The question addressed is which of 10 crystals that contain zinc has an elastic constant C12 of 38.7 GPa, within 0.8 GPa. The elastic constant C12 is calculated one candidate at a time with Stillinger-Weber in LAMMPS. For each candidate, the volume per atom has been determined in earlier calculations. These values are collected in the table below.

```json
[
  {"candidate": "ZnCdHg2Te2S2", "structure": "P3m1", "volume per atom (Å³)": 27.817},
  {"candidate": "Zn2HgTe3", "structure": "P3m1", "volume per atom (Å³)": 30.040},
  {"candidate": "Zn3Te2Se", "structure": "P3m1", "volume per atom (Å³)": 26.434},
  {"candidate": "Zn2Cd4SeS5", "structure": "P3m1", "volume per atom (Å³)": 23.395},
  {"candidate": "Zn2Cd3Te3S2", "structure": "R3m", "volume per atom (Å³)": 27.544},
  {"candidate": "Zn3CdTe4", "structure": "P-43m", "volume per atom (Å³)": 29.683},
  {"candidate": "ZnHgTeS", "structure": "P-4m2", "volume per atom (Å³)": 26.396},
  {"candidate": "Zn5CdSeS5", "structure": "P3m1", "volume per atom (Å³)": 21.114},
  {"candidate": "ZnCdTe2", "structure": "P-4m2", "volume per atom (Å³)": 31.054},
  {"candidate": "ZnCd3Te2Se2", "structure": "P3m1", "volume per atom (Å³)": 29.342}
]
```

In choosing candidates, use is made of earlier results for crystals that contain zinc, in which a lower elastic constant C12 was mostly found where the volume per atom was larger. A first calculation was made for Zn3CdTe4, giving 42.1 GPa. The last result lies above the target, which points to a crystal with a larger volume per atom. ZnCdTe2, at 31.054 Å³, produces 28.3 GPa. According to a straight line through the last two results, a volume per atom of about 30.021 Å³ is needed. The nearest remaining candidate, Zn2HgTe3 (30.040 Å³), gave 38.4 GPa. This is the crystal that was looked for, and no further candidates are examined. In total, three runs were required.